Searching crystals of space group P3m1 that contain iodine for a target lattice parameter a

The aim was to find, among 8 crystals of space group P3m1 that contain iodine, a crystal whose lattice parameter a equals 3.88 Å to within 0.03 Å. Each candidate was calculated in turn using LDA in CP2K 2026.2.

The following table gives the known mean atomic mass of each candidate.

```
candidate,mean atomic mass (u)
Zn2AsI,83.1
PTeI,95.2
Co2IN,64.7
CoNiPI,68.9
Cd2AsI,106.7
NaInI4,107.6
CoNiAsI,79.9
CoNiSbI,91.6
```

Among crystals of space group P3m1 that contain iodine, earlier results show that a higher mean atomic mass generally goes with a larger lattice parameter a. This trend guided the choice of candidates.

The initial candidate was CoNiPI, whose lattice parameter a came out at 3.63 Å. Since the value was too low, CoNiAsI was calculated next, its mean atomic mass of 79.9 u being higher. The result was 3.72 Å. A linear estimate based on the two latest results puts the target near a mean atomic mass of 99.5 u. The nearest remaining candidate is PTeI, with 95.2 u, which yielded 3.90 Å. As the value lies within the tolerance, this is the crystal sought, found after three runs.